## Dependence of the volume per atom of Cd3Pt3SnSb (Pm) on biaxial strain in the (100) plane

For Cd3Pt3SnSb (Pm), the biaxial strain in the (100) plane is varied until the volume per atom lies within 0.030 Å³ of 21.213 Å³. The volume per atom at each setting is calculated with PBE in VASP 6.6.1. Runs are available only at -2, -1, 0, +1 and +2 %.

Run 1 at 0 %: 21.369 Å³. The last result is too high. Given that stretching a crystal usually gives it more volume, the search continues with -2 %. The result there is 21.023 Å³. The last two results, joined by a straight line, point to about -0.9 %. We run the nearest available setting, -1 %, and obtain 21.202 Å³. The search is complete after three runs, since this value is within the tolerance.